# How the strain along [001] under uniaxial stress controls the c-axis phonon-limited resistivity at 300 K of NbH2 (fluorite)

For NbH2 (fluorite), where does the c-axis phonon-limited resistivity at 300 K hit 14.14 μΩ cm, to within 0.10 μΩ cm, as we vary the strain along [001] under uniaxial stress? We find out with r2SCAN in the unnamed plane-wave code. We're limited here, because the only settings available for a run are -2.4, -1.2, +1.2 and +2.4 %.

Beginning at +2.4 %, the result is 12.67 μΩ cm. An extreme setting was tried first, and its value is too low. The search therefore moves to the remaining side, starting with −1.2 %, which yields 14.08 μΩ cm. That result is within the tolerance, and the search ends.